# Finding a crystal with a given ionisation energy among films with (001) faces

Among 11 films with (001) faces, which one has an ionisation energy close to 6.0 eV? We accept anything within 0.1 eV. Each run is a PBE calculation in GPAW.

Earlier calculations already give the band gap for each candidate. The table shows them.

| candidate | crystal structure | film | band gap (eV) |
|---|---|---|---|
| Si2Ge(001) | C2/m | 10.1 Å, H-capped | 1.3 |
| Al4GeO8(001) | C2/m | 22.8 Å | 2.0 |
| TaNO(001) | C2/m | 6.4 Å | 1.9 |
| NbInO4(001) | P2/c | 10.4 Å | 2.5 |
| OsS2(001) | Pa-3 | 8.5 Å | 0.5 |
| AgBr(001) | rock salt | 8.8 Å | 0.9 |
| NaI(001) | rock salt | 12.8 Å | 3.7 |
| SiGe2(001) | Cmcm | 16.4 Å, H-capped | 0.3 |
| LiCl(001) | rock salt | 12.9 Å | 5.9 |
| RbBH4(001) | F-43m | 10.4 Å | 5.6 |
| SiGeO4(001) | P2/c | 4.7 Å | 3.6 |

Earlier results give us a hint for films with (001) faces. Those with a larger band gap mostly have a higher ionisation energy as well. We let this guide the choice. We calculate SiGeO4(001) first and get 7.8 eV. The result is too high, so the next band gap should be smaller. OsS2(001) has 0.5 eV. It gives 4.9 eV. A linear estimate from the last two points says the band gap should be about 1.7 eV. The closest remaining candidate is TaNO(001), with 1.9 eV. Its result is 6.0 eV. This meets 6.0 eV within the tolerance. So the search has found its crystal.